### A target maximum gap near the Fermi level sought within chlorine-doped crystals that contain nitrogen

Which of 8 chlorine-doped crystals that contain nitrogen has a maximum gap near the Fermi level of 4.33 eV, to within 0.10 eV? Candidates are calculated one after another with r2SCAN in the unnamed code. Earlier calculations provide the change in volume per atom for every candidate, as given in the following table.

| candidate | crystal structure | defect | change in volume (%) |
|---|---|---|---|
| TaNO | P2_1/c | Cl-doped, cell of 24 atoms | 4.08 |
| GaN | zinc blende | Cl-doped, cell of 32 atoms | 5.63 |
| CuPN2 | I-42d | Cl-doped, cell of 32 atoms | 5.89 |
| BN | wurtzite | Cl-doped, cell of 72 atoms | 2.37 |
| AlN | wurtzite | Cl-doped, cell of 72 atoms | 2.38 |
| ZnAlNO | Pmc2_1 | Cl-doped, cell of 32 atoms | 5.09 |
| SiN2 | Pa-3 | Cl-doped, cell of 48 atoms | 2.50 |
| MgSiN2 | Pna2_1 | Cl-doped, cell of 32 atoms | 5.73 |

The search is guided by earlier results for chlorine-doped crystals that contain nitrogen: in these, a larger change in volume per atom is mostly accompanied by a smaller maximum gap near the Fermi level. The search begins with Cl-doped CuPN2, for which the calculated maximum gap near the Fermi level is 0.98 eV. Too low. The search turns to Cl-doped BN, whose change in volume per atom of 2.37 % is smaller, and finds 4.40 eV. With this result inside the tolerance, the crystal sought has been found after two runs.